The question is which of 11 films that contain lithium has a net spin moment per atom of 1.1 μB, to within 0.1 μB. To answer it, we calculate the net spin moment per atom candidate by candidate, using PBEsol in the unnamed plane-wave code.

Earlier calculations give us the mean nearest-neighbour distance of every candidate, listed here:

```json
[
  {"candidate": "LiMnPd2(110)", "crystal structure": "Heusler", "film": "4.3 Å", "mean nearest-neighbour distance (Å)": 2.60},
  {"candidate": "Li2VAlO4(100)", "crystal structure": "Pmmn", "film": "4.0 Å", "mean nearest-neighbour distance (Å)": 1.85},
  {"candidate": "Li10V3Cr2Al5O20(100)", "crystal structure": "–", "film": "10 Å, Cr at the surface", "mean nearest-neighbour distance (Å)": 1.85},
  {"candidate": "LiFeO2(11-20)", "crystal structure": "R-3m", "film": "8.4 Å", "mean nearest-neighbour distance (Å)": 1.91},
  {"candidate": "Li4VFeO4F2(100)", "crystal structure": "–", "film": "9 Å, Fe at the surface", "mean nearest-neighbour distance (Å)": 1.91},
  {"candidate": "LiLaFe2Si2(100)", "crystal structure": "–", "film": "8 Å, Li at the surface", "mean nearest-neighbour distance (Å)": 2.36},
  {"candidate": "Na2LiNi3O6(001)", "crystal structure": "P-1", "film": "18.6 Å", "mean nearest-neighbour distance (Å)": 1.96},
  {"candidate": "LiZn2Ru(100)", "crystal structure": "–", "film": "7 Å, Li at the surface", "mean nearest-neighbour distance (Å)": 2.52},
  {"candidate": "LiGdSe2(11-20)", "crystal structure": "R-3m", "film": "6.1 Å", "mean nearest-neighbour distance (Å)": 2.70},
  {"candidate": "Li4VMnO4F2(100)", "crystal structure": "–", "film": "9 Å, Mn at the surface", "mean nearest-neighbour distance (Å)": 1.91},
  {"candidate": "Li3Gd2Ag5(110)", "crystal structure": "–", "film": "11 Å, Gd at the surface", "mean nearest-neighbour distance (Å)": 2.82}
]
```

We can use a trend seen in earlier results for films that contain lithium. Those with a larger mean nearest-neighbour distance mostly have a larger net spin moment per atom, which tells us where to look. Our first candidate, LiZn2Ru(100), gives 0.1 μB. The value is below the target. We move to a larger mean nearest-neighbour distance and pick Li3Gd2Ag5(110), with 2.82 Å, which gives 1.5 μB. The linear estimate from the last two results is a mean nearest-neighbour distance of about 2.73 Å. Among those left, LiGdSe2(11-20) is nearest at 2.70 Å, and its result is 1.8 μB. The value for LiGdSe2(11-20) went the wrong way, even though its mean nearest-neighbour distance suggested otherwise. So the mean nearest-neighbour distance is not all that counts, and we continue. We are above the target, which points to a smaller mean nearest-neighbour distance. The next candidate is LiMnPd2(110), with a mean nearest-neighbour distance of 2.60 Å, and it gives 1.2 μB. This is the one we were after, with the target of 1.1 μB met, and the search ends after four runs.